Finding a crystal with the wanted formation energy among crystals of space group Cc

Which of these 14 crystals of space group Cc has a formation energy of -0.8737 eV/atom, within 0.0600 eV/atom? I calculated the formation energy with PBEsol in VASP 6.6.1, one candidate at a time. The mean nearest-neighbour distance of each candidate is already known from earlier calculations, and I list it in the table below.

| candidate | mean nearest-neighbour distance (Å) |
|---|---|
| TiSiO4 | 1.655 |
| Ca2MgS3 | 2.534 |
| AlIn3S4 | 2.436 |
| Cd2PbS3 | 2.557 |
| HfSiN2O | 1.726 |
| TiGeN2O | 1.802 |
| AlInBSb3 | 2.439 |
| Mg4Se3S | 2.509 |
| Ga3As2P | 2.388 |
| Cd2SeS | 2.556 |
| AlGa2N3 | 1.909 |
| ZnSiS3 | 2.138 |
| Li2CS2O | 1.674 |
| MgSiS3 | 2.160 |

I chose the next candidate using a trend from earlier results for crystals of space group Cc: where the mean nearest-neighbour distance is larger, the formation energy is mostly higher as well. The first candidate is Li2CS2O, and its formation energy comes out as -0.9586 eV/atom. To bring the value up I chose HfSiN2O, with a larger mean nearest-neighbour distance (1.726 Å). It gives -1.9493 eV/atom. For HfSiN2O the value went the wrong way despite its mean nearest-neighbour distance. The rule of thumb does not hold every time, and I carried on. To bring the value up I chose MgSiS3, with a larger mean nearest-neighbour distance (2.160 Å). It gives -0.9121 eV/atom. This crystal fits the target within the tolerance, and I stopped the search after three runs.